Among crystals of space group P-4m2, a crystal with a given maximum zone-centre phonon frequency without LO shift

Which of 9 crystals of space group P-4m2 has a maximum zone-centre phonon frequency without LO shift of 370.11 cm⁻¹, within 9.00 cm⁻¹? The maximum zone-centre phonon frequency without LO shift is calculated with rev-vdW-DF2 in CP2K 2026.2 for one candidate at a time.

For each candidate, earlier calculations give the volume per atom shown in the table.

```
candidate,volume per atom (Å³)
Cd2TeSe,32.807
SiGe7,23.599
Ga3AuAs2Se2,24.658
SiGe3,23.003
Ga3CuAs2Se2,23.268
Hg2TeSe,33.820
Zn2TeSe,26.434
AlInAs2,26.225
AlInP2,23.313
```

For crystals of space group P-4m2, earlier results indicate that the maximum zone-centre phonon frequency without LO shift is mostly lower where the volume per atom is larger. The search uses this as a guide.

1. For AlInP2, the first candidate, the result is 402.44 cm⁻¹.
2. That is too high, so a crystal with a larger volume per atom comes next: Ga3AuAs2Se2, whose volume per atom is 24.658 Å³. It gives 274.52 cm⁻¹.
3. On a straight line through the two latest results, the target lies near a volume per atom of 23.653 Å³. Among the remaining candidates, SiGe7 (23.599 Å³) is closest and yields 369.10 cm⁻¹.

The crystal thus meets the target within the tolerance, and the search ended.